Here we look for a crystal among 9 crystals of space group P2_12_12_1 with a volume per atom of 13.8 Å³, within 0.7 Å³, calculating the volume per atom with PBE+U in VASP 6.6.1 candidate by candidate.

Each candidate's mean atomic mass is already available, as listed here.

```
candidate  mean atomic mass (u)
MnFeSiO4                  28.98
Na2MnNiO3                 29.66
KCoBO3                    26.14
RbGdSiSe4                 83.81
Li2MnNiO3                 25.07
K2MnNiO3                  34.26
KGdAsP                    75.56
SrMnTlO4                  58.70
SrMnF5                    33.94
```

Among crystals of space group P2_12_12_1, a higher mean atomic mass has mostly gone with a larger volume per atom in earlier results. That is a useful guide for picking the next candidate.

A first calculation for SrMnF5 yields a volume per atom of 15.2 Å³.

Too high. Moving to a lower mean atomic mass, the next choice is MnFeSiO4 (28.98 u), which yields 11.7 Å³.

That is below the target. Next comes Na2MnNiO3, with a higher mean atomic mass of 29.66 u, and it gives 13.6 Å³.

Na2MnNiO3 comes in at 13.6 Å³, which meets the target.